**Choice of the biaxial strain in the (0001) plane for a given density of ZnSiPbS4 (R3m)**

At which biaxial strain in the (0001) plane does the density of ZnSiPbS4 (R3m) reach 4.58 g/cm³, within 0.01 g/cm³? We answer this with PBE+D3(BJ) calculations in VASP. Runs are possible only at -1.5, -1, -0.5 and 0 %.

At -0.5 %, the first run gives 4.62 g/cm³. The current result is too high. It is known that stretching a crystal usually lowers its density. This points to 0 %, which gives 4.58 g/cm³. The result meets the target of 4.58 g/cm³ within the tolerance. The search ends after two runs.